## Determination of the pressure that yields a prescribed maximum zone-centre phonon frequency without LO shift in Ba2HfTiO6 (Fm-3m)

The pressure at which the maximum zone-centre phonon frequency without LO shift of Ba2HfTiO6 (Fm-3m) reaches 776.9 cm⁻¹, within 4.0 cm⁻¹, is sought here by calculations with PBE in VASP 6.6.1. The settings considered here are restricted to 0, 3, 6 and 12 GPa.

At 6 GPa, a value of 799.8 cm⁻¹ is obtained.

The value is too high. To determine which way the setting should be changed, a further run is performed at 12 GPa, which gives 836.9 cm⁻¹.

A linear estimate from the last two runs places the target near 2.3 GPa. The closest setting available is 3 GPa, and it yields 779.6 cm⁻¹.

The target is thus reached within the tolerance, and the search was completed after three runs.

The following table gathers every run reported here, in order of execution.

```
pressure (GPa)  max. phonon at Γ, no LO shift (cm⁻¹)
6                                              799.8
12                                             836.9
3                                              779.6
```